# The band gap of crystals that contain lead and the selection of a candidate

The question was which of 12 crystals that contain lead had a band gap of 0.4 eV, within 0.1 eV. The band gap was calculated with PBEsol in VASP 6.6.1, one candidate at a time. Values of the formation energy, known for each candidate from earlier work, are given in the table below.

| candidate | structure | formation energy (eV/atom) |
|---|---|---|
| Pb2TeS | C2/m | −0.43 |
| Pb2SeSO6 | Pm | −1.25 |
| LaNbPb2O6 | Amm2 | −2.27 |
| SrPb3Se2S2 | R-3m | −0.91 |
| Cd5PbS6 | P3m1 | −0.55 |
| Si3PbO8 | Immm | −2.14 |
| Sn2Pb2TeSe2S | P4/mmm | −0.42 |
| Si7Pb9 | Cm | 0.44 |
| Cs2PbI3Cl3 | R3m | −1.20 |
| K2CuPbBr6 | Fm-3m | −1.14 |
| Li2PbSb2O7 | I4/mmm | −1.61 |
| SrTi3Pb2O9 | Amm2 | −2.70 |

For crystals that contain lead, earlier work had found that the band gap tended to be smaller when the formation energy was higher. This served as a guide in choosing candidates. The first crystal calculated was Si7Pb9. Its band gap came out at 0.0 eV. The result fell short of the target, and a candidate with a lower formation energy was chosen, Sn2Pb2TeSe2S at −0.42 eV/atom. This gave 0.0 eV. As the value was below the target, SrPb3Se2S2 was calculated next, having a lower formation energy, −0.91 eV/atom. It gave 0.7 eV. A linear estimate from the last two results placed the target near a formation energy of −0.70 eV/atom. The closest remaining candidate was Cd5PbS6, with −0.55 eV/atom, which gave 1.1 eV. With Cd5PbS6, the search moved away from the target, contrary to the rule of thumb. The formation energy clearly did not account for everything, and the search continued. As the value was above the target, Pb2TeS was calculated next, having a higher formation energy, −0.43 eV/atom. It gave 0.4 eV. With this, the crystal in question had been found, and the search concluded.